Which of the films that contain silicon reaches a wanted minimum direct gap

Using r2SCAN in the unnamed code, I calculate the minimum direct gap of 11 films that contain silicon one at a time until one gives 2.9 eV within 0.2 eV.

Earlier calculations provide the mean nearest-neighbour distance for each candidate, as follows.

\begin{tabular}{lrrr}
\hline
candidate & crystal structure & film & mean nearest-neighbour distance (Å) \\
\hline
Y2Sc2Si3(11-20) & P-6m2 & 4.7 Å & 2.6972 \\
ThHfSi2O8(100) & I-4m2 & 10.3 Å & 1.7262 \\
ThSiO4(110) & I4\_1/amd & 12.6 Å & 1.7550 \\
SiGeO4(110) & C222\_1 & 5.0 Å & 1.6496 \\
WSiO4(100) & Cmmm & 6.4 Å & 1.8240 \\
MgSiP2(110) & I-42d & 8.1 Å & 2.2784 \\
LaTaSi2O8(100) & I-4m2 & 10.3 Å & 1.7246 \\
MgGa2SiN4(100) & I-42m & 11.4 Å & 1.8204 \\
Sr3SiO(001) & Pnma & 3.5 Å & 2.5756 \\
SiS2(110) & I-42d & 11.7 Å & 2.0888 \\
LiSiNO(100) & Pca2\_1 & 13.1 Å & 1.6940 \\
\hline
\end{tabular}

In earlier results for films that contain silicon, the minimum direct gap mostly falls as the mean nearest-neighbour distance rises, so a larger mean nearest-neighbour distance points to a smaller minimum direct gap. I picked candidates on that basis. Starting with ThHfSi2O8(100), I obtain a minimum direct gap of 4.9 eV. Too high, so next comes SiS2(110) with a larger mean nearest-neighbour distance of 2.0888 Å, giving 2.9 eV. This crystal meets the target of 2.9 eV, which ends the search.